**Finding the pressure at which Hf2Ag (I4/mmm) reaches a given maximum zone-centre phonon frequency without LO shift**

In this exercise we look for the pressure at which Hf2Ag (I4/mmm) has a maximum zone-centre phonon frequency without LO shift of 171.1 cm⁻¹, within 0.5 cm⁻¹. The calculations are done with PBEsol in VASP 6.6.1. In this exercise the calculations can be carried out only at the settings 0, 1.5, 3 and 6 GPa, so the answer must be chosen from among these values.

A first calculation at 0 GPa yields 161.2 cm⁻¹. The value from the first run, made at an extreme setting, is too low. Because no setting lies further out on that side, the search must turn toward the others, and the next run, with 1.5 GPa, gives 163.9 cm⁻¹. A linear estimate from the last two points puts the target at roughly 5.5 GPa, so the next run is at 6 GPa, the nearest setting we can use. It yields 171.1 cm⁻¹. The result lies within the tolerance, and the search for 171.1 cm⁻¹ is complete after three runs.